## Search over strain along [0001] under uniaxial stress for the target mean nearest-neighbour distance of CdGeAsP (R3m)

For CdGeAsP (R3m), the strain along [0001] under uniaxial stress is varied until the mean nearest-neighbour distance equals 2.4361 Å within 0.0007 Å. Each run is a PBEsol calculation in GPAW 26.7.0. Only the settings -3, -2, -1 and 0 % can be run.

Starting at -2 %, the calculation gives 2.4400 Å.

The current value is too high. Since stretching a crystal usually moves its atoms apart, the next run uses -3 %. It gives 2.4360 Å.

The result meets the target of 2.4361 Å within tolerance. The search ends after two runs.

Interpolated between runs, the value would be exactly 2.4361 Å at roughly -2.97 %.